**Which of the crystals that contain bismuth has the wanted minimum direct gap?**

The aim here is to find, among 10 crystals that contain bismuth, one with a minimum direct gap of 0.98 eV to within 0.03 eV. Each candidate is calculated in turn using vdW-DF-C09 in SIESTA.

For guidance, the table below gives the known mean atomic mass of every candidate.

| candidate | structure | mean atomic mass (u) |
|---|---|---|
| BiFeO3 | R3c | 63 |
| GeBi2Te2Se2 | R3m | 129 |
| GeSnBi4Te8 | Cm | 146 |
| Bi2Sb2Te3Se3 | Cm | 128 |
| AlBiO3 | R3c | 57 |
| LiBiSe2 | R-3m | 93 |
| YBi2SbS6 | Cm | 82 |
| Li3Bi | Fm-3m | 57 |
| BiSeS | C2/m | 107 |
| GeBi2Te3Se | R3m | 136 |

Among crystals that contain bismuth, earlier results indicate that the mean atomic mass and the minimum direct gap tend to move in opposite directions. This is used to guide the choice. The first candidate is GeSnBi4Te8, with a minimum direct gap of 0.22 eV. Since the result is below the target, the next candidate should have a lower mean atomic mass. We pick BiSeS (107 u), which gives 0.88 eV. A linear estimate from the last two results points to a mean atomic mass near 101 u. The nearest remaining candidate is LiBiSe2, at 93 u, which yields 0.97 eV. So this crystal is the one sought, found in three runs.